We seek, among 14 crystals that contain hafnium, a crystal whose elastic constant C33 is 317.34 GPa to within 10.00 GPa. Each candidate is calculated in turn using PET-OMAD-S in UPET 0.3.1. Earlier calculations give the following values of volume per atom for the candidates.

| candidate | structure | volume per atom (Å³) |
|---|---|---|
| HfAlTlBi2 | P-4m2 | 30.955 |
| Zr3Hf3Al6C10 | P3m1 | 11.879 |
| Hf3Pd5 | P4/mmm | 16.830 |
| HfSi4C5 | P3m1 | 11.401 |
| HfTa2Si3C6 | P3m1 | 12.470 |
| HfTiN2 | P-6m2 | 10.342 |
| ZrHfAl4C5 | R3m | 11.806 |
| Li2HfMoO6 | R3 | 10.533 |
| Hf2SN2 | P6_3/mmc | 13.888 |
| Zr2Hf5C7 | I4/mmm | 12.386 |
| HfCo2Si2 | I4/mmm | 12.978 |
| YHfN2 | R-3m | 12.568 |
| ZrHfC2 | P4/mmm | 12.488 |
| ZrHfNb2N4 | P-6m2 | 10.964 |

Among crystals that contain hafnium, a larger volume per atom mostly goes with a lower elastic constant C33, according to earlier results. The search uses this rule.

The first run concerns ZrHfC2 and gives 500.33 GPa. The result exceeds the target. We therefore choose Hf3Pd5, whose volume per atom is larger (16.830 Å³), and obtain 261.00 GPa. From the last two results, a linear estimate gives a volume per atom of roughly 15.808 Å³. Among the candidates left, Hf2SN2 is nearest with 13.888 Å³. The result is 270.21 GPa. The result is below target, so a smaller volume per atom is called for. YHfN2 has 12.568 Å³ and comes out at 349.84 GPa. The line through the two most recent results reaches the target near a volume per atom of 13.107 Å³. We take HfCo2Si2 (12.978 Å³) and obtain 323.48 GPa. The condition is satisfied, and the search is complete after five runs.